Search over biaxial strain in the (001) plane for a chosen mean nearest-neighbour distance of ZnO2 (Pa-3)

I want the biaxial strain in the (001) plane that brings the mean nearest-neighbour distance of ZnO2 (Pa-3) to 1.6698 Å, within 0.0007 Å, and I find it through HSE06 calculations in the unnamed code. The workflow only runs at a fixed set of settings, so I can choose among 0, +1, +2 and +3 % and no other values.

The run at +3 % comes first and gives 1.6571 Å. Run one was made at the extreme setting and fell short of the target. With the remaining settings all on one side, +1 % came next. Its result was 1.6659 Å.

A straight line through the last two runs reaches the target at about +0.1 %. The nearest available setting is 0 %, which gives 1.6703 Å. The value is within the tolerance, which completes the search in three runs.

For reference, here are all the runs from this workflow in the order in which they were carried out.

\begin{tabular}{lr}
\hline
strain (\%) & mean nearest-neighbour distance (Å) \\
\hline
3 & 1.6571 \\
1 & 1.6659 \\
0 & 1.6703 \\
\hline
\end{tabular}